For MgGeAs2 (I-42d), the density depends on the pressure. This search finds the pressure that gives a density of 4.278 g/cm³, within 0.010 g/cm³. The calculations are done with Hartree-Fock in the unnamed code. Runs are possible only at the following settings: 0, 1.5, 3 and 4.5 GPa.

At 0 GPa, the first run gives 4.020 g/cm³. The value so far is too low. Since pressure raises the density, the next setting is taken from the side this points to. That setting is 3 GPa. It gives 4.193 g/cm³.

Fitting a straight line to the last two runs gives an estimate of 4.5 GPa. The run is made at 4.5 GPa, the nearest available setting. The result is 4.273 g/cm³. This value lies within the tolerance. The search is complete after three runs.